Finding the biaxial strain in the (001) plane that gives LiTi2O4 (spinel) a chosen density

Let's find the biaxial strain in the (001) plane at which the density of LiTi2O4 (spinel) hits 3.679 g/cm³, within 0.005 g/cm³. We use MACE 0.3.16 with MACE-MPA-0 for each run. The list of possible settings is short: -1.5, -0.75, 0, +0.75 and +1.5 %. Nothing outside that list can be run.

First we try -1.5 %. The result is 3.731 g/cm³.

Here the physics tells us where to go: stretching a crystal usually lowers its density. Our value is too high, so we step to 0 % and get 3.679 g/cm³. Close enough, so no further runs are needed.